Search over thickness of a hydrogen-capped film with (11-20) faces for Ge (P6_3/mmc): the ionisation energy should come to 4.215 eV within 0.050 eV. Calculations: RPBE, GPAW 26.7.0. All geometries come from a prior relaxation with PBE. Runs are limited to 4.1, 8.1, 12.2 and 16.2 Å.

Initial setting 16.2 Å gives 4.100 eV. First run at an extreme setting: the value is too low. All remaining settings lie on one side of it. Next is 8.1 Å, with a result of 4.520 eV.

The target sits between 8.1 Å and 16.2 Å, so 12.2 Å is next. Result: 4.229 eV. That lies close enough to the target of 4.215 eV, and the search stops here after three runs.

All runs described above are listed below in the order in which they were made.

| thickness (Å) | ionisation energy (eV) |
|---|---|
| 16.2 | 4.100 |
| 8.1 | 4.520 |
| 12.2 | 4.229 |